## Finding the share of Te replaced by Se that gives MoTe2 (single layer) a chosen lattice parameter a

At which share of Te replaced by Se does the lattice parameter a of MoTe2 (single layer) reach 3.40 Å, within 0.01 Å? This section answers the question with Stillinger-Weber calculations in LAMMPS 22 Jul 2025. The runs can only be made at the following settings: 0, 16.7, 66.7, 83.3 and 100 %.

The search begins with a run at 0 %, which gives 3.58 Å. The first run used a setting at one end of the range, and its value came out too high. Only settings on one side remain, so the next run uses 66.7 %. It gives 3.40 Å. With this result close enough to 3.40 Å, the search ends after two runs.